# Tuning the film height of BiSbSe3 (single layer) by changing the biaxial strain in its plane

For BiSbSe3 (single layer), we looked for the biaxial strain in its plane at which the film height was 6.81 Å, give or take 0.02 Å. We ran PET-MAD-S 1.6+D3(BJ) in UPET at one setting after another. We could only run calculations at 0, +1.2, +2.4 and +4.8 %, so we limited the search to these settings.

We began with a run at 0 %, which gave 6.90 Å. We had started at one end of the range, and the result there was already too high. Because no setting lay further out on that side, the search could only continue in the other direction. The next run used +2.4 % and returned 6.72 Å.

A straight line through the last two runs reached the target at about +1.2 %. The nearest setting available was +1.2 %, which gave 6.81 Å. Since this was close enough to the target of 6.81 Å, no further runs were needed.